### A computational search of crystals of two elements for a specified basal-plane product of resistivity and mean free path

We search 14 crystals of two elements for one with a basal-plane product of resistivity and mean free path of 4.027 ×10⁻¹⁶ Ω m² to within 0.400 ×10⁻¹⁶ Ω m², computing each candidate in turn with PBEsol in VASP 6.6.1. For each candidate, the volume per atom is known from earlier calculations and is listed below.

```
candidate	volume per atom (Å³)
BaAl4 (I4/mmm)	23.03
Nb2Mo (P-3m1)	16.62
ZrTi (P-6m2)	19.54
Al2Cu (P4/mmm)	15.86
Li3Ga2 (R-3m)	14.64
TaAu2 (I4/mmm)	16.96
RhRu5 (R32)	13.33
Ta3Cu2 (I4/mmm)	15.33
TiRu3 (I4/mmm)	13.81
FeCo (WC type)	9.82
Zr2Ir (I4/mcm)	19.69
TaMo5 (P4/mmm)	15.69
MgAg (R-3m)	18.09
NbMo2 (CdI2 type)	15.96
```

For crystals of two elements, a larger basal-plane product of resistivity and mean free path has mostly been found together with a larger volume per atom, and the selection relies on this.

First, MgAg is calculated, yielding 9.145 ×10⁻¹⁶ Ω m².

To lower the result, the search moves to a smaller volume per atom with Li3Ga2 (14.64 Å³), which gives 14.160 ×10⁻¹⁶ Ω m².

Against expectation, the value for Li3Ga2 moved away from the target, showing that volume per atom is not all that counts. Since the value lies above the target, we choose FeCo, a crystal with a smaller volume per atom (9.82 Å³). It returns 4.125 ×10⁻¹⁶ Ω m².

With the target of 4.027 ×10⁻¹⁶ Ω m² met, this crystal is the one sought, found after three runs.